Which share of Si replaced by Ge gives Si (diamond) a density of 5.05 g/cm³, within 0.06 g/cm³? Calculations with PBEsol in GPAW will tell us. Here the choice is fixed in advance: a run is possible at 0, 37.5, 50, 87.5 and 100 % and at no other setting.

Starting with 37.5 %, the result is 3.52 g/cm³. Since the value is below the target and one run doesn't show the direction, we add a second run at 0 %, which gives 2.32 g/cm³. If the change were linear, the target would be at about 85 %. Nearest to that is 87.5 %, and the run there gives 4.94 g/cm³. That went the right way but not far enough, so we go on to 100 %, which gives 5.25 g/cm³. That leaves us with no match. The neighbours 87.5 % and 100 % straddle 5.05 g/cm³ without either meeting the tolerance. Closest is 87.5 %, with 4.94 g/cm³. If we just draw a straight line between their results, it reaches 5.05 g/cm³ around 92 %.